One candidate at a time, LDA calculations in SIESTA 5.4.2 give the maximum zone-centre phonon frequency without LO shift of 12 crystals that contain fluorine, with the aim of reaching 518 cm⁻¹ within 20 cm⁻¹. Earlier calculations provide the mean nearest-neighbour distance for every candidate, as listed in the table.

| candidate | mean nearest-neighbour distance (Å) |
|---|---|
| WPF (P-6m2) | 2.385 |
| SrF2 (fluorite) | 2.462 |
| PdF2 (rutile) | 2.052 |
| Sr2AsF (P4/mmm) | 2.652 |
| MgCdF4 (Cmmm) | 2.018 |
| CoF2 (rutile) | 1.955 |
| Cd3Br4F2 (I4/mmm) | 2.390 |
| ZnF2 (rutile) | 1.984 |
| NiF2 (rutile) | 1.944 |
| Ge2OF5 (C2/m) | 1.841 |
| NaZnCO3F (P-6m2) | 1.618 |
| AgF (CsCl type) | 2.524 |

Since earlier results for crystals that contain fluorine show that those with a larger mean nearest-neighbour distance mostly have a lower maximum zone-centre phonon frequency without LO shift, the mean nearest-neighbour distance of each candidate offered a guide to where its maximum zone-centre phonon frequency without LO shift would lie.

PdF2 is calculated first. Its maximum zone-centre phonon frequency without LO shift is 434 cm⁻¹. This is too low, so a crystal with a smaller mean nearest-neighbour distance is next: ZnF2, whose mean nearest-neighbour distance is 1.984 Å. It gives 546 cm⁻¹. A straight line through the last two results puts the target at a mean nearest-neighbour distance of about 2.001 Å. Of the candidates left, MgCdF4 comes nearest (2.018 Å), and it gives 508 cm⁻¹. This is the crystal sought, since its result meets the target of 518 cm⁻¹.